Matching a desired density within crystals that contain oxygen

From a pool of 10 crystals that contain oxygen, one candidate at a time is calculated with SevenNet-l3i5 in SevenNet, with the goal of finding a density of 7.156 g/cm³ to within 0.060 g/cm³. For each candidate, the mean atomic mass is available in advance and is shown below.

```json
[
  {"candidate": "YGaO3 (R-3c)", "mean atomic mass (u)": 41.33},
  {"candidate": "CdSnO3 (R3c)", "mean atomic mass (u)": 55.82},
  {"candidate": "Sr2In2O5 (Ima2)", "mean atomic mass (u)": 53.88},
  {"candidate": "AlGa3O6 (Pm)", "mean atomic mass (u)": 33.21},
  {"candidate": "NbV2MoO8 (Pmmm)", "mean atomic mass (u)": 34.89},
  {"candidate": "HgSiSnO (R3m)", "mean atomic mass (u)": 90.85},
  {"candidate": "MgSnO2 (Cm)", "mean atomic mass (u)": 43.75},
  {"candidate": "LaYAl2O6 (Pm)", "mean atomic mass (u)": 37.78},
  {"candidate": "Na2LiBiO4 (P-6m2)", "mean atomic mass (u)": 40.74},
  {"candidate": "Nb3CrO8 (Immm)", "mean atomic mass (u)": 38.23}
]
```

The choice of candidates is guided by the observation, from earlier results for crystals that contain oxygen, that a higher mean atomic mass tends to coincide with a higher density. We begin with YGaO3, for which the density is 6.025 g/cm³. The result is below the target, so CdSnO3, with a higher mean atomic mass of 55.82 u, is calculated next and gives 7.131 g/cm³. As this matches the target within the tolerance, the crystal sought has been found and the search terminates.